Crystals of two elements: a search by minimum direct gap

Among 13 crystals of two elements, which one has a minimum direct gap of 0.964 eV, within 0.060 eV? Calculations with PBEsol+SOC in GPAW 26.7.0 check one candidate at a time. Relaxation of the structures was done earlier, with PBE. The table below gives the known mean atomic mass of each candidate.

| candidate | mean atomic mass (u) |
|---|---|
| SO3 (R-3c) | 20 |
| GaP (R-3m) | 50 |
| AlP (wurtzite) | 29 |
| GaP (zinc blende) | 50 |
| TeO3 (R-3c) | 44 |
| SiC (zinc blende) | 20 |
| Si5Ge (P3m1) | 36 |
| BaTe (rock salt) | 132 |
| AlAs (wurtzite) | 51 |
| GaN (zinc blende) | 42 |
| WO3 (R-3c) | 58 |
| AlSb (wurtzite) | 74 |
| ZnSe (wurtzite) | 72 |

Earlier results for crystals of two elements help here. In these, the minimum direct gap is mostly smaller when the mean atomic mass is higher. We begin with AlSb and get 0.660 eV. The result is below the target. We pick a crystal with a lower mean atomic mass. This is ZnSe, at 72 u. It gives 0.940 eV. This crystal fits. The search stops here.